## Finding the biaxial strain in the (110) plane at which ZnTe (zinc blende) reaches a target density

At which biaxial strain in the (110) plane the density of ZnTe (zinc blende) comes to 6.09 g/cm³, within 0.01 g/cm³, is settled here by calculations with PBEsol+D3(BJ) in GPAW. Within this work, runs are possible at -1.5, -1, -0.5 and 0 % and at no other settings.

Starting at 0 %, the calculation gives 5.98 g/cm³. It is known that stretching a crystal usually lowers its density. With the present value too low, the next run therefore uses -0.5 %, which yields 6.02 g/cm³.

The last two runs, joined by a straight line, place the target at about -1.38 %. At -1.5 %, the nearest setting to that, the result is 6.09 g/cm³. Since this result is close enough to the target of 6.09 g/cm³, the search ends.